For CuHgSBr (Pmma), the biaxial strain in the (100) plane is sought at which the mean nearest-neighbour distance equals 2.389 Å to within 0.001 Å. The calculations employ PET-MAD-S 1.6 and were run in UPET. The available settings are limited to 0, +1, +2 and +3 %, and calculations at intermediate values are not possible.

The initial run was made at +2 % and produced 2.396 Å. The value obtained so far is too high. Since stretching a crystal usually moves its atoms apart, the next run was made at 0 %, which gives 2.383 Å. A straight line through the last two runs reaches the target at about +0.9 %. The nearest available setting is +1 %, which gave 2.389 Å. This value agrees with the target of 2.389 Å within the tolerance, and the search ends here.